Finding the biaxial strain in the (0001) plane at which the mean nearest-neighbour distance of BiFeO3 (R3c) is 2.051 Å, within 0.001 Å, took several MACE-MPA-0 calculations in MACE 0.3.16, which I describe below. Runs are possible only at -2.25, -1.5, -0.75 and 0 %, so that is the set of settings to choose from.

The first run, at -1.5 %, gave 2.055 Å. Since the value was too high and stretching a crystal usually moves its atoms apart, the sensible next step was -2.25 %. It gave 2.051 Å. Since this lies within the tolerance, the search was complete after two runs.